Among 14 crystals that contain copper, the workflow searches for one with a density of 7.2 g/cm³ within 0.2 g/cm³. The density is obtained from rMS-RPBEl calculations in VASP 6.6.1, one candidate at a time.

Each candidate's mean atomic mass is already known. The table below lists these values.

| candidate | mean atomic mass (u) |
|---|---|
| CaCuAs (P4/nmm) | 59.52 |
| CaCuAs (P-62m) | 59.52 |
| In2Cu (I4/mcm) | 97.73 |
| Cu3AsS4 (P-43m) | 49.23 |
| Cu2O (antifluorite) | 47.70 |
| ScInCu2 (Heusler) | 71.72 |
| CuAg2 (I4/mcm) | 93.10 |
| CaCuAs (I4_1md) | 59.52 |
| SrCuAuGe2 (I-4m2) | 98.68 |
| In4NiCu (P4/mmm) | 96.92 |
| YInCu2 (Heusler) | 82.70 |
| HfInCu2 (Heusler) | 105.10 |
| CaCuAs (P6_3/mmc) | 59.52 |
| Ti3Co4Cu (R-3m) | 55.36 |

The choice of candidates is guided by earlier results for crystals that contain copper: there, a higher mean atomic mass mostly comes with a higher density.

The first calculation is for CaCuAs (P4/nmm). Its density comes out as 5.0 g/cm³. The result is below the target. The search therefore moves to a crystal with a higher mean atomic mass, YInCu2 (82.70 u), which gives 7.6 g/cm³. Because the value is too high, the search turns to ScInCu2, which has a lower mean atomic mass (71.72 u). The calculation gives 7.3 g/cm³. This value matches 7.2 g/cm³ within the tolerance, so this crystal is the one that was looked for.